## Matching a target minimum optical phonon frequency within a set of crystals that contain beryllium

Which of 11 crystals that contain beryllium has a minimum optical phonon frequency of 91.35 cm⁻¹, within 3.00 cm⁻¹? We calculate the minimum optical phonon frequency with PBE in GPAW, one candidate at a time. Earlier calculations give the bulk modulus of each candidate:

| candidate | structure | bulk modulus (GPa) |
|---|---|---|
| K4BeAsP | R3m | 17.1 |
| BeCd2Se2S | Imm2 | 55.6 |
| BeCd2SeS2 | P3m1 | 55.7 |
| BePdF6 | R-3 | 54.4 |
| La2Be3P4 | P-6m2 | 66.5 |
| BeCd2Te2Se | P3m1 | 43.5 |
| BeTe | wurtzite | 56.8 |
| ZnBeHgTe3 | P3m1 | 43.1 |
| ZnBeS2 | P3m1 | 78.9 |
| ZnBeCdTe3 | P3m1 | 43.4 |
| Be2HgTe2Se | I-4m2 | 52.1 |

Earlier results for crystals that contain beryllium show that a higher bulk modulus mostly goes with a higher minimum optical phonon frequency. This guides the choice.

We calculate BeCd2SeS2 first. It gives 32.44 cm⁻¹. Too low. We move to a higher bulk modulus and pick ZnBeS2, whose bulk modulus is 78.9 GPa. This gives 110.98 cm⁻¹. A straight line through the last two results puts the target at a bulk modulus of about 73.1 GPa. Of the remaining candidates, La2Be3P4 comes nearest (66.5 GPa). It gives 35.32 cm⁻¹. Result: no match. By the search rule and the data so far, the bulk modulus should lie between 66.5 GPa and 78.9 GPa. The remaining candidates all fall outside this range. Closest result: ZnBeS2, with 110.98 cm⁻¹.